This search covers 10 crystals of space group P4_2/mmc. The target formation energy is -1.409 eV/atom, with a tolerance of 0.100 eV/atom. One candidate at a time is calculated with PBEsol, using Quantum ESPRESSO 7.5. The volume per atom of every candidate is known from earlier calculations. It is shown below.

```
candidate   volume per atom (Å³)
NiS                       15.285
KSrZrNbO6                 13.412
BaSrScTaO6                13.384
PtS                       18.257
BaZrNbPbO6                13.894
MnPtGe                    17.209
TlAuPd2                   16.869
PdS                       18.466
FeO                        9.688
MnPtSn                    19.693
```

Earlier results for crystals of space group P4_2/mmc show a pattern. Those with a larger volume per atom mostly have a higher formation energy. This guides our choice among them.

We start with TlAuPd2. The calculation gives -0.149 eV/atom. Since the result is too high, the next candidate has a smaller volume per atom. It is BaZrNbPbO6, whose volume per atom is 13.894 Å³. The calculation gives -2.720 eV/atom. By a straight line through the last two results, the target lies near a volume per atom of 15.411 Å³. We take NiS, whose volume per atom of 15.285 Å³ is closest among those left. It gives -0.395 eV/atom. This search did not find a suitable crystal. For the target of -1.409 eV/atom, the wanted volume per atom should lie between 13.894 Å³ and 15.285 Å³. This range follows from the results so far and from the rule used in the search. No candidate still to be tried falls in it. The closest result in three runs was -0.395 eV/atom, found for NiS.